Target density of NaTaO3 (cubic perovskite) and the corresponding pressure

For NaTaO3 (cubic perovskite), the pressure that brings the density to 7.05 g/cm³ within 0.03 g/cm³ was sought through calculations with LDA in GPAW 26.7.0. Only the values 0, 4, 8 and 16 GPa can be sampled in the calculations.

Initially, a value of 7.00 g/cm³ was obtained at 0 GPa. The result up to this point was too low. This, together with the fact that pressure raises the density, led to 4 GPa being calculated next, and 7.13 g/cm³ was obtained. The search ended without a suitable setting. The target of 7.05 g/cm³ lies between the results for the neighbouring settings 0 GPa and 4 GPa, but neither is within the tolerance. The closer of the two is 0 GPa, with 7.00 g/cm³, and a straight line between the two results reaches the target at about 1.5 GPa.